Task: among 14 crystals of two elements, find one with a volume per atom of 21.3 Å³ ± 2.0 Å³. Each candidate is calculated separately with PBE+SOC in VASP 6.6.1. The table gives the known mean atomic mass of every candidate.

| candidate | structure | mean atomic mass (u) |
|---|---|---|
| HgTe | rock salt | 164.1 |
| TiTe | rock salt | 87.7 |
| TiC | zinc blende | 29.9 |
| KBr | CsCl type | 59.5 |
| GaN | zinc blende | 41.9 |
| GaGe | zinc blende | 71.2 |
| CsI | rock salt | 129.9 |
| CsI | CsCl type | 129.9 |
| SrCl2 | fluorite | 52.8 |
| Li2Se | antifluorite | 31.0 |
| HfB2 | P6/mmm | 66.7 |
| TlCl | CsCl type | 119.9 |
| HfC | rock salt | 95.3 |
| AgBr | rock salt | 93.9 |

In earlier results for crystals of two elements, mean atomic masses and volumes per atom mostly rise together: a higher mean atomic mass, a larger volume per atom. The selection follows this trend.

First run: HfB2, giving 9.9 Å³. The value falls short of the target, so the next candidate has a higher mean atomic mass. AgBr, at 93.9 u, gives 24.9 Å³. A straight line through the last two results gives a target mean atomic mass of about 87.4 u. TiTe, at 87.7 u, is the closest one left and yields 22.6 Å³. This is the crystal that was looked for. Total: three runs.